Runs with PET-OMAD-S in UPET 0.3.1 are used to find a crystal with a density of 6.89 g/cm³, within 0.30 g/cm³. There are 11 crystals of space group P6_3/mmc that contain tin to choose from, and they are calculated one at a time.

The mean atomic mass is known for all candidates. The table lists it.

```
candidate,mean atomic mass (u)
YZnSn,91
GaSn2N,80
LiMgSn,50
Pt2Sn3,149
SiSn,73
Ni3Sn,74
V3Sn,68
Nb3Sn,99
Na2AgSn,68
Ta3Sn,165
HgSn3,139
```

The choice of candidates is guided by earlier results. For crystals of space group P6_3/mmc that contain tin, those with a higher mean atomic mass mostly have a higher density.

The search starts with LiMgSn. The result is 3.85 g/cm³. The result is too low. So the search turns to a higher mean atomic mass. The choice is YZnSn, at 91 u. Its result is 6.93 g/cm³. The result matches the target of 6.89 g/cm³ within the tolerance. The search ends with this crystal.